## Selection of antimony-doped crystals by substitution energy

Among 15 antimony-doped crystals, a crystal with a substitution energy of 1.2 eV within 0.3 eV is sought. The substitution energy is obtained for one candidate after another from r2SCAN calculations in the unnamed code. The following table summarises the change in volume per atom of the candidates, taken from earlier calculations.

```
candidate    crystal structure                                                               defect  change in volume (%)
SrAgBiSe3               P2_1/m                                           Sb-doped, cell of 24 atoms                -0.672
WSi2                    I4/mmm                                           Sb-doped, cell of 48 atoms                 2.391
Zr3Ti3SiGe2              P-62m                                           Sb-doped, cell of 54 atoms                 0.757
GaIn3As4                   R3m                                           Sb-doped, cell of 32 atoms                 1.566
MgCd2Hg2Te5              I-4m2                                           Sb-doped, cell of 30 atoms                -0.279
Al4Bi2O9                  Pbam                                           Sb-doped, cell of 30 atoms                -0.540
AlN                   wurtzite                                           Sb-doped, cell of 72 atoms                 1.679
Si4GeSn2C5                  Cm                                           Sb-doped, cell of 36 atoms                 2.817
Si3GeO8                     C2                                           Sb-doped, cell of 48 atoms                 2.923
Ti6SiGe2                 P-62m                                           Sb-doped, cell of 54 atoms                 1.181
Zn3HgS4                  P-4m2  Sb-doped, +1.2% biaxial strain in the (001) plane, cell of 32 atoms                 1.853
PtIrSi2                 P2_1/m                                           Sb-doped, cell of 32 atoms                 2.139
BeCdSn2P4                  I-4                                           Sb-doped, cell of 32 atoms                 0.754
Cu3AsS4                 Pmn2_1                                           Sb-doped, cell of 32 atoms                 2.602
Si2GeSn                  P-6m2                                           Sb-doped, cell of 32 atoms                 0.079
```

The selection relies on a trend seen in earlier results for antimony-doped crystals: those with a larger change in volume per atom mostly have a higher substitution energy.

The initial candidate is Sb-doped AlN, which gives 7.3 eV.

The result lies above the target, so Sb-doped SrAgBiSe3 is taken next because of its smaller change in volume per atom of -0.672 %. It gives 0.5 eV.

A linear estimate from the last two results places the target near a change in volume per atom of -0.430 %. The closest remaining candidate is Sb-doped Al4Bi2O9, at -0.540 %. Its result is -0.2 eV.

The calculation for Sb-doped Al4Bi2O9 runs against the rule of thumb, moving the result away from the target. Other influences besides the change in volume per atom must be present. The search continues. Since the result falls short of the target, the next candidate should have a larger change in volume per atom. This is Sb-doped Si2GeSn (0.079 %), which gives 0.4 eV.

A straight line through the last two results puts the target at a change in volume per atom of about 0.904 %. Of the remaining candidates, Sb-doped Zr3Ti3SiGe2 comes nearest (0.757 %), and it gives 0.1 eV.

Contrary to the rule of thumb, the result for Sb-doped Zr3Ti3SiGe2 is further from the target than before. This shows that the change in volume per atom is not all that matters, and the search goes on. To raise the result, the next crystal has a larger change in volume per atom: Sb-doped Ti6SiGe2, at 1.181 %. Its calculation gives 1.4 eV.

This crystal meets the target of 1.2 eV within the tolerance and is the one sought.